## Tuning the lattice parameter a of InAg5Sn2 (Pmm2) through the pressure

The aim is to find the pressure at which InAg5Sn2 (Pmm2) has a lattice parameter a of 4.860 Å, to within 0.002 Å. Each run uses PBE in GPAW. The accessible settings are limited to 0, 1, 2 and 4 GPa.

Run one is made at 0 GPa and gives 4.868 Å.
The current result is too high, and pressure usually shortens the lattice parameters. This points to 1 GPa as the next setting. The run there gives 4.859 Å.
This meets the tolerance. The search is complete.
By interpolation between the runs, the value of exactly 4.860 Å falls at about 0.89 GPa.